The question was at which biaxial strain in the (110) plane the minimum optical phonon frequency of Al2Pt (antifluorite) comes to 232.39 cm⁻¹, within 2.00 cm⁻¹. I answered it by calculations with PBEsol in the unnamed plane-wave code. Only the settings 0, +1.5, +3 and +4.5 % can be run, and no values in between.

A first run at +4.5 % gave a value of 208.45 cm⁻¹. +1.5 % was tried next, because the first run, made at the end of the range of settings, gave a value that was too low and left candidates on one side only. It gave 226.71 cm⁻¹.

A linear estimate based on the last two runs gives about +0.6 %, so I took the nearest available setting, 0 %. It gave 237.99 cm⁻¹. Neither 0 % nor +1.5 % gives a result within the tolerance, although these two settings are neighbours and their results lie on either side of 232.39 cm⁻¹. Of the two, 0 % comes closest with 237.99 cm⁻¹. Interpolating linearly between them would put 232.39 cm⁻¹ at about +0.7 %.